At which biaxial strain in the (0001) plane does the strain normal to the plane of CaMn2As2 (P-3m1) reach -1.0 % within 0.1 %? Determined by calculations with PBE in VASP 6.6.1. Runs are possible only at -2, -1, +1 and +2 %.

Run 1 at -1 %: 0.6 %.

+2 % comes next, because the value is too high and a crystal that is stretched in a plane usually gets thinner across it. It yields -1.0 %.

Done: +2 %, -1.0 %, after two runs.